**The strain along [110] under uniaxial stress that gives PbSe (rock salt) a chosen volume per atom**

At which strain along [110] under uniaxial stress does the volume per atom of PbSe (rock salt) reach 27.160 Å³? A deviation of 0.010 Å³ is allowed. The runs use LDA in CP2K 2026.2. The settings at which a calculation may be performed are restricted to -1.6, -0.8, 0, +0.8 and +1.6 %.

The search begins at 0 %. There the value is 27.043 Å³. So far the result was too low. It is known that stretching a crystal usually gives it more volume. That pointed to +0.8 % as the next setting. The run gave 27.081 Å³. The last two runs give a straight line. That line hits the target at roughly +2.46 %. So the next run is at +1.6 %. It yields 27.155 Å³. The target is met within the tolerance. That ends the search after three runs.